# KTi2PC (P4mm): density against biaxial strain in the (110) plane

At which biaxial strain in the (110) plane does the density of KTi2PC (P4mm) reach 2.78 g/cm³, to within 0.01 g/cm³? Calculations with MACE-MPA-0 in MACE 0.3.16 answer this. The choice is restricted to -2.25, -1.5, -0.75 and 0 %.

First run at 0 %: the result is 2.75 g/cm³. So far the result is too low. It is known that stretching a crystal usually lowers its density. The search therefore moves to −1.5 %, which gives 2.82 g/cm³. A straight line through the last two runs reaches the target at about −0.64 %. The nearest available setting, −0.75 %, gives 2.78 g/cm³. That meets the target of 2.78 g/cm³ within the tolerance, so no further runs are needed.